The biaxial strain in the (110) plane at which HfSiO4 (I4_1/amd) reaches a target density

The aim was to find the biaxial strain in the (110) plane that brings the density of HfSiO4 (I4_1/amd) to 7.21 g/cm³, within 0.01 g/cm³. The calculations used LDA in VASP 6.6.1. Only the settings -2, -1, 0, +1 and +2 % can be computed.

The first run, at -2 %, gave 7.27 g/cm³. So far the result is too high. It is known that stretching a crystal usually lowers its density. The search therefore moves to -1 %. There the value is 7.21 g/cm³. This lies within the tolerance of the target value. No further runs are needed.